This search looks for the biaxial strain in the (010) plane at which Mo2TeS3 (Imm2) has a minimum direct gap of 0.59 eV, within 0.01 eV. Each run uses PBE+D3(BJ) in VASP. Runs are available only at 0, +0.75, +1.5 and +2.25 %.

The first run, at +2.25 %, gives 0.41 eV.

The starting setting was the most extreme one available. Its value fell short of the target. Settings on the far side do not exist, so the search moved the other way. With +0.75 %, the value is 0.59 eV. No further runs are needed. The tolerance is met.